# Finding the strain along [010] under uniaxial stress that gives Si3GeO8 (C2) a wanted volume per atom

This section searches for the strain along [010] under uniaxial stress that brings the volume per atom of Si3GeO8 (C2) to 14.23 Å³, within 0.01 Å³. All runs use rigid-ion Morse in LAMMPS. We can only run the calculations at -1.5, -1, -0.5 and 0 %.

The first run, at 0 %, gives 14.49 Å³. So far the result is too high. We know that stretching a crystal usually gives it more volume. This points to −0.5 %, which yields 14.39 Å³. A linear estimate from the last two points puts the target at about −1.30 %. The closest setting available is −1.5 %, and it yields 14.23 Å³. This lies within the tolerance of the target, so the search ends after three runs.